# Selecting among crystals that contain oxygen by volume per atom

We screened 12 crystals that contain oxygen for a volume per atom of 12.16 Å³, within 0.40 Å³, by calculating one candidate at a time with PBE+U in VASP. Each candidate is listed below together with its known mean atomic mass.

```
candidate           mean atomic mass (u)
EuTa2Nb4O16 (Amm2)                 49.63
Li14MnCoO9 (P3)                    14.20
RbMnAsO4 (Pnma)                    39.90
Mn3Pd4O6F6 (I-43m)                 42.13
Cr2Co3BiO8 (R-3m)                  44.13
Rb2Co2Bi2O7 (C2/m)                 62.98
K4Fe2NiO6 (C2/m)                   32.52
V8Mn3NiO16 (Cm)                    31.68
TiCo2O4 (Imma)                     32.82
V7PbO12 (C2/m)                     37.79
YMn3AgO8 (P3m1)                    37.66
Na2LiCr4O8 (Pmmn)                  25.93
```

The selection relied on a trend observed earlier for crystals that contain oxygen: where the mean atomic mass was higher, the volume per atom was mostly larger as well. For EuTa2Nb4O16, calculated first, the volume per atom came out as 13.39 Å³. The value lay above the target, and the search moved to a lower mean atomic mass. The candidate Mn3Pd4O6F6, with a mean atomic mass of 42.13 u, gave 15.41 Å³. With Mn3Pd4O6F6, the result moved in the wrong direction, which indicated that the mean atomic mass was not all that counted. Further candidates were calculated. To lower the result, we selected V8Mn3NiO16, whose mean atomic mass of 31.68 u was lower, and obtained 11.56 Å³. From a straight line through the two latest results, the target was expected near a mean atomic mass of 33.31 u. We therefore calculated TiCo2O4, with 32.82 u, and obtained 11.02 Å³. Contrary to the guiding tendency, the result for TiCo2O4 moved away from the target. Factors other than the mean atomic mass evidently played a role, and the search continued. To raise the result, we selected YMn3AgO8, whose mean atomic mass of 37.66 u was higher, and obtained 12.07 Å³. The result met the target of 12.16 Å³ within the tolerance, and this crystal was taken as the one sought.